# Finding the biaxial strain in the (0001) plane that gives Os (hcp) the wanted in-plane stress

I looked for the biaxial strain in the (0001) plane that brings the in-plane stress of Os (hcp) to -2.28 GPa, within 0.40 GPa, using SevenNet-0 in SevenNet. Runs are limited to -1.6, -0.8, +0.8 and +1.6 %, and no other settings are available.

First run: -1.6 %, giving -3.04 GPa.

The current value is too low, and more stretching needs more tensile stress. That makes -0.8 % the sensible next step. It gave -2.11 GPa.

That's within the tolerance, so the search is done.